This search looked for the biaxial strain in the (11-20) plane that gave BaCd2P2 (P-3m1) a minimum direct gap of 1.86 eV, within 0.01 eV. The minimum direct gap was calculated with PBE0, using PySCF 2.15.1. The crystal structures used here had been relaxed beforehand with PBE. For this question, the available settings were -0.5, 0, +0.5 and +1 %, and each run used one of these values.

A first run was made at 0 %. It gave 1.91 eV. The value was above the target. Since one run could not show the direction, a second run was made at +1 %, which gave 1.81 eV. A linear estimate from the last two runs put the target at about +0.50 %. The closest setting available was +0.5 %, and the run there gave 1.86 eV. As this was close enough to 1.86 eV, the search was finished.

The following table summarises the runs described above in the order in which they were performed.

```
strain (%)	minimum direct gap (eV)
0	1.91
1	1.81
0.5	1.86
```